### Screening crystals that contain oxygen for a target band gap

The question is which of 10 crystals that contain oxygen has a band gap of 2.2 eV, within 0.1 eV. The band gap is calculated one candidate at a time with PBE in Quantum ESPRESSO. For each candidate, the mean nearest-neighbour distance is already available from earlier calculations. These values are collected in the following table.

| candidate | structure | mean nearest-neighbour distance (Å) |
|---|---|---|
| NaSb3O9 | P6/mmm | 2.0329 |
| Ca2TiTaO6 | I4/m | 2.0913 |
| Ca2NbAlO6 | P4/mmm | 2.0542 |
| Ti2O3 | P-31c | 2.0284 |
| TiSnPb2O6 | R3m | 2.0842 |
| SiO2 | P3_121 | 1.6263 |
| Mg3SiO5 | R3m | 1.8326 |
| ZrPbSeO2 | P4/mmm | 2.3965 |
| ZnSiO3 | Ibam | 1.7005 |
| TiBe2GeO6 | R3 | 1.6614 |

For crystals that contain oxygen, earlier results link the mean nearest-neighbour distance and the band gap. Where the mean nearest-neighbour distance is larger, the band gap is mostly smaller. This guides the selection.

The calculation for Ti2O3 comes first. It yields 0.0 eV. The result falls short of the target. So we choose ZnSiO3, whose mean nearest-neighbour distance is smaller at 1.7005 Å. Its result is 3.4 eV. A straight line through the last two results puts the target at a mean nearest-neighbour distance of about 1.8162 Å. Of the crystals left, Mg3SiO5 comes nearest with 1.8326 Å, and it gives 2.5 eV. The search ends here without a match. The results so far and the search rule place the wanted crystal at a mean nearest-neighbour distance between 1.8326 Å and 2.0284 Å. None of the untried candidates has a mean nearest-neighbour distance in that range. The closest result was that of Mg3SiO5, at 2.5 eV.